I looked for the biaxial strain in the (0001) plane that brings the minimum direct gap of AlP (wurtzite) to 2.61 eV, within 0.03 eV, using PBE in FLEUR. Structural relaxation was done separately, with PBEsol, before any of these values were calculated. Only -1, 0, +1 and +2 % are available as settings for the runs, so intermediate values can't be checked directly.

First run: 0 %, giving 2.42 eV.
That's too low, and from one run there's no telling which way to go, so the second run is at -1 %. It gives 2.59 eV.
This one is inside the tolerance, which ends the search.